# Searching among films that contain silicon for a given work function

The goal is a crystal with a work function of 4.364 eV, within 0.070 eV, from among 13 films that contain silicon. Each candidate is computed separately using PBEsol in VASP 6.6.1. The table lists the mean nearest-neighbour distance of each candidate, taken from earlier calculations.

| candidate | crystal structure | film | mean nearest-neighbour distance (Å) |
|---|---|---|---|
| Co2NiSi6(10-10) | P-3m1 | 13.0 Å | 2.28 |
| NiPtSi2(100) | Pmn2_1 | 5.3 Å | 2.29 |
| Ru2SiC(100) | P2_1 | 8.8 Å | 2.07 |
| HfVNiSi2(100) | I-4m2 | 3.7 Å | 2.40 |
| Si2C3(001) | – | 8 Å, Si at the surface | 1.65 |
| W2MoSi6(001) | C222 | 6.6 Å | 2.52 |
| W3MoSi8(010) | Cmmm | 11.7 Å | 2.55 |
| CoNi3Si2(010) | P2_1/m | 3.7 Å | 2.31 |
| TaIrSi(010) | Pnma | 5.7 Å | 2.43 |
| NaAlSi(100) | P4/nmm | 16.4 Å | 2.71 |
| BeCo2Si(110) | Heusler | 9.4 Å | 2.27 |
| Sr5Si5Ge3Sn2(11-20) | – | 11 Å, Sn at the surface | 2.72 |
| VCoSi(110) | half-Heusler | 9.5 Å | 2.26 |

For films that contain silicon, earlier results indicate that the work function is mostly smaller where the mean nearest-neighbour distance is larger. This serves as a guide.

1. Starting with CoNi3Si2(010), the result is 4.798 eV.
2. This is too high, so a crystal with a larger mean nearest-neighbour distance is next: W2MoSi6(001), with 2.52 Å. It gives 4.351 eV.

This is the crystal sought. The search ends after two runs.